Finding the biaxial strain in the (001) plane that gives MnO2 (P4_2nm) a chosen mean nearest-neighbour distance

The question is which biaxial strain in the (001) plane brings the mean nearest-neighbour distance of MnO2 (P4_2nm) to 1.867 Å, within 0.001 Å. Calculations with r2SCAN in VASP 6.6.1 answer it. Runs are possible only at -1.5, 0, +1.5 and +3 %.

The first run, at 0 %, gives 1.865 Å.

So far the result is too low. Since stretching a crystal usually moves its atoms apart, the next setting is +1.5 %. It gave 1.868 Å. The value falls inside the tolerance. The search took two runs in all.